The Debye temperature of 13 crystals of space group I-4m2 is calculated one by one with PBEsol in the unnamed plane-wave code until one comes to 553.18 K within 10.00 K.

The mean atomic mass is already known for each candidate:

```
candidate  mean atomic mass (u)
MgHg4S5                    98.7
Si4GeC5                    24.5
SrTaNiAs2                  95.4
CaCoNiGe2                  60.6
Al5As2P3                   37.8
GaIn2As2P                  80.0
ZrHf2TiN4                  69.0
Li2ScInO4                  29.7
PdPtGe                    124.7
AlGa2Sb3                   88.6
Ga3In2N5                   50.9
TaAl2Ru                    84.0
AlGa4P5                    46.1
```

The candidates are crystals of space group I-4m2. Earlier results for crystals of space group I-4m2 indicate that a higher mean atomic mass mostly comes with a lower Debye temperature, and this guides which candidate is tried.

First candidate: PdPtGe, giving 249.07 K. Below target, so a lower mean atomic mass is needed. TaAl2Ru, at 84.0 u, gives 356.45 K. Too low: the search moves to a lower mean atomic mass, choosing CaCoNiGe2 (60.6 u). The result is 380.31 K. This is too low, so a crystal with a lower mean atomic mass is next: Al5As2P3, with 37.8 u. It gives 458.01 K. The result falls short of the target. Next is Si4GeC5, whose mean atomic mass is lower at 24.5 u, and it gives 1017.98 K. Drawing a straight line through the last two results gives a mean atomic mass near 35.5 u. Li2ScInO4, with 29.7 u, is the closest left and gives 550.99 K. This crystal is the one sought, and the search ends after six runs.